# Biaxial strain in the (001) plane required for a specified band gap in Al5As4P (I-4)

The task is to determine the biaxial strain in the (001) plane that brings the band gap of Al5As4P (I-4) to 1.41 eV within 0.02 eV. All runs use PBE in CP2K. The set of permitted settings is -4.5, -3, -1.5 and 0 %. Runs outside this set are not possible.

The first run, at 0 %, gives 1.66 eV. The first run used an end setting of the range and the result was too high. Only settings on one side remain. The next run uses -1.5 %, which gives 1.53 eV. From a straight line through the two latest results, the target falls at roughly -2.9 %. The closest available setting is -3 %. It yields 1.40 eV. The target of 1.41 eV is met at -3 %, with 1.40 eV.